The question here is which share of Rb replaced by Ag brings the Poisson's ratio of RbCl (rock salt) to 0.3825 within 0.0080. It is answered with PBEsol calculations in Quantum ESPRESSO 7.5. At settings other than 0, 25, 50, 75 and 100 %, no runs could be done.

Starting at 100 % gives a value of 0.4348. With the first run at the limit of the range and its value too high, only the settings on the far side were left to try. 75 % came next and gave 0.3775. The difference from the target is within the tolerance, and the search was complete after two runs. By interpolation between the runs, exactly 0.3825 corresponds to about 77.2 %.